Among 9 crystals of space group P3m1, a minimum optical phonon frequency of 30 cm⁻¹ (tolerance 5 cm⁻¹) is sought. Each candidate is calculated in turn with r2SCAN using VASP. Previously calculated mean nearest-neighbour distance for each candidate:

| candidate | mean nearest-neighbour distance (Å) |
|---|---|
| ScGaIn2N4 | 2.065 |
| CaGaSiH | 2.065 |
| CaGaSnH | 2.141 |
| ScAlIn2N4 | 2.039 |
| CaGaGeH | 2.076 |
| Ga2BSbAs2 | 2.300 |
| MgBeCd2Te4 | 2.683 |
| InBSbN | 1.901 |
| GaBN2 | 1.653 |

For crystals of space group P3m1, previous results link a larger mean nearest-neighbour distance to a lower minimum optical phonon frequency in most cases, which informs the next choice. Starting with CaGaGeH gives a minimum optical phonon frequency of 144 cm⁻¹. To bring the value down, Ga2BSbAs2 is taken next, with a larger mean nearest-neighbour distance of 2.300 Å. It gives 62 cm⁻¹. The result exceeds the target. Next is a crystal with a larger mean nearest-neighbour distance, MgBeCd2Te4 (2.683 Å), which gives 24 cm⁻¹. The search stops here with no match. For the mean nearest-neighbour distance, the results so far and the search rule give a range of 2.300 Å to 2.683 Å, which contains no untried candidate. In total, three runs were made, and the closest was MgBeCd2Te4 with 24 cm⁻¹.